# Screening films with (100) faces by electron affinity

Among 10 films with (100) faces, I search for an electron affinity of 4.1 eV within 0.1 eV, using AM05 in SIESTA 5.4.2 for one candidate after another. The geometries used here had been relaxed with PBE in advance. Earlier calculations provide the band gap for each candidate, as follows.

<table>
<tr><th>candidate</th><th>crystal structure</th><th>film</th><th>band gap (eV)</th></tr>
<tr><td>In5AsN4(100)</td><td>Imm2</td><td>5.5 Å</td><td>0.5</td></tr>
<tr><td>MgO(100)</td><td>P4_2/mnm</td><td>13.9 Å</td><td>2.9</td></tr>
<tr><td>MgZnO2(100)</td><td>C2/m</td><td>19.3 Å</td><td>2.3</td></tr>
<tr><td>ZnSiO3(100)</td><td>C2/m</td><td>17.8 Å</td><td>1.3</td></tr>
<tr><td>Mg5TeSe3S(100)</td><td>Imm2</td><td>8.6 Å</td><td>2.2</td></tr>
<tr><td>Zn4HgTeSe4(100)</td><td>Imm2</td><td>8.4 Å</td><td>1.4</td></tr>
<tr><td>BaZrS3(100)</td><td>Pnma</td><td>10.8 Å</td><td>0.9</td></tr>
<tr><td>CsVAs2Te7(100)</td><td>C2</td><td>5.3 Å</td><td>0.3</td></tr>
<tr><td>ZrO2(100)</td><td>Pca2_1</td><td>5.3 Å</td><td>3.7</td></tr>
<tr><td>CdHg4Se5(100)</td><td>I-4m2</td><td>6.6 Å</td><td>1.0</td></tr>
</table>

My choice was guided by earlier results for films with (100) faces. In these, a larger band gap mostly comes with a smaller electron affinity. BaZrS3(100) comes first, and its electron affinity is 4.7 eV. The result is too high. I move to a larger band gap and try Zn4HgTeSe4(100) (1.4 eV), which gives 4.1 eV. It matches the target of 4.1 eV, so the search ends with this crystal.